Searching crystals with the Heusler structure that contain silver for a target density

Search over 14 crystals with the Heusler structure that contain silver. Target density: 8.0 g/cm³ within 0.1 g/cm³. Each candidate is a separate PBE calculation in GPAW. Known mean atomic mass of each candidate:

| candidate | mean atomic mass (u) |
|---|---|
| Ga2AgAu | 111.1 |
| Li2AgSn | 60.1 |
| LiAlAg2 | 62.4 |
| MnAg2Si | 74.7 |
| LiAgPd2 | 81.9 |
| ZrCu2Ag | 81.5 |
| MgCd2Ag | 89.2 |
| CoAg2Sn | 98.3 |
| CdAg2Ge | 100.2 |
| TaAgIr2 | 168.3 |
| Co2AgSn | 86.1 |
| LiAg2Ge | 73.8 |
| Al2CoAg | 55.2 |
| LiAg2Sn | 85.3 |

For crystals with the Heusler structure that contain silver, earlier results link mean atomic mass and density. A higher mean atomic mass mostly means a higher density. The next candidate is chosen on that basis.

The search starts with ZrCu2Ag, which gives 8.5 g/cm³. The result is above the target. LiAg2Ge has a lower mean atomic mass (73.8 u) and is tried next. It gives 7.4 g/cm³. Linear estimate: mean atomic mass about 78.0 u. Closest left: MnAg2Si, at 74.7 u. Value: 7.6 g/cm³. No crystal found. Expected mean atomic mass: between 74.7 u and 81.5 u, going by the results and the rule used to guide the search. No candidate left to try lies in that interval. Best result was MnAg2Si, with 7.6 g/cm³.